I search for the shear strain between [100] and [001] at which the mean nearest-neighbour distance of Sc6InN7 (Immm) comes to 2.17 Å, accepting a deviation of 0.01 Å. Each run is a PET-MAD-S 1.6 calculation in UPET. Only the following settings can be computed: 0, +2.25, +4.5 and +6.75 %.

At 0 % I obtain 2.24 Å.

Starting from the extreme setting gave a value that is too high, so I move inward to +4.5 %. The result is 2.20 Å.

A linear estimate from the last two runs puts the target at about +7.9 %. I use the nearest setting, +6.75 %, and obtain 2.17 Å.

The result lies within the tolerance, and I end the search.